# A target minimum direct gap among crystals that contain tellurium

The question is which of 9 crystals that contain tellurium reaches a minimum direct gap of 0.71 eV, with a tolerance of 0.04 eV. HSE06@PBE calculations in GPAW test one candidate at a time. The calculations start from structures already relaxed with PBE+D3(BJ).

The known mean atomic masses of the candidates are listed below.

```
candidate      structure  mean atomic mass (u)
Bi2Te3              Pnma                   160
Bi2Sb2Te2Se3S         Pm                   119
Mo2TeSe2S           P3m1                    85
W2Te3Se             P3m1                   138
Ga3In3TeSe5           Cm                    90
Ga8Te3Se3S2           Cm                    78
W2TeSe3           Pmn2_1                   122
W3MoTe2Se6          P3m1                   115
MoSnTeO8            P3m1                    43
```

Among crystals that contain tellurium, a higher mean atomic mass mostly goes with a smaller minimum direct gap, according to earlier results. The choice of candidate follows this.

The search starts with W2TeSe3, which gives 1.28 eV. Too high, so the search moves to a higher mean atomic mass. W2Te3Se, at 138 u, gives 1.41 eV. Against expectation, the value for W2Te3Se moves off target. Other factors besides mean atomic mass play a part, and the search goes on. Since the value is too high, Bi2Te3 follows, with its higher mean atomic mass of 160 u. The result is 0.71 eV. That meets the target: Bi2Te3, with 0.71 eV, found in three runs.